Goal: find, among 10 crystals of four elements, a crystal whose mean nearest-neighbour distance is 2.4613 Å within 0.0200 Å. Calculations use PBE in the unnamed plane-wave code, one candidate at a time.

Candidates and their known mean atomic mass:

| candidate | structure | mean atomic mass (u) |
|---|---|---|
| Gd3Sc4InO12 | P3m1 | 48 |
| Al3Ga2Sb2N3 | R3m | 51 |
| LaPdBiSb | P4/nmm | 144 |
| Mg2SiSnO6 | R3 | 29 |
| Zn6TeSe4S | P3m1 | 72 |
| AlInBiAs | Pm | 106 |
| CsAlBrF2 | Imm2 | 56 |
| NaLi5MnCl8 | Immm | 26 |
| Al4SbAs2P | Cm | 51 |
| AlGa2SbAs2 | Pm | 73 |

For crystals of four elements, past results show a higher mean atomic mass usually together with a larger mean nearest-neighbour distance. Candidates are picked accordingly.

For AlInBiAs, the first candidate, the calculated mean nearest-neighbour distance is 2.6347 Å.

With the value too high, AlGa2SbAs2 comes next for its lower mean atomic mass of 73 u, and it gives 2.5141 Å.

A linear estimate from the last two results places the target near a mean atomic mass of 59 u. The closest remaining candidate is CsAlBrF2 (56 u), which gives 2.2264 Å.

The linear estimate from the last two results is a mean atomic mass of about 70 u. Of the crystals left, Zn6TeSe4S, at 72 u, is nearest, and it gives 2.4697 Å.

This is the crystal we were looking for, so the search stops here.